### Selecting one of the crystals of space group P-6 by its effective hole mass

The aim was to find, among 11 crystals of space group P-6, a crystal whose effective hole mass is 3.1 mₑ to within 0.1 mₑ. Each candidate was calculated separately using PBE in CP2K.

The table below gives the minimum direct gap of the candidates, taken from earlier calculations.

| candidate | minimum direct gap (eV) |
|---|---|
| SrHgPbSe3 | 0.80 |
| Hf3Sn3N8 | 1.03 |
| BaHgPbSe3 | 1.00 |
| Hf3Si3N8 | 2.23 |
| Zr3Si3N8 | 2.08 |
| Ba2MgTe3 | 1.14 |
| Ti3Si3N8 | 2.08 |
| Zr3Sn3N8 | 0.97 |
| Hf3Ge3N8 | 1.45 |
| LuYH6O6 | 3.92 |
| Sc3V3N8 | 1.13 |

The choice of the next candidate is guided by earlier results for crystals of space group P-6, in which a larger minimum direct gap mostly coincided with a larger effective hole mass.

The calculation for Sc3V3N8, the first candidate, gives 1.3 mₑ. The value is too low. Moving to a larger minimum direct gap, the next candidate was Hf3Si3N8, with 2.23 eV, and it gave 3.1 mₑ. This is the crystal in question, and the search ends after two runs.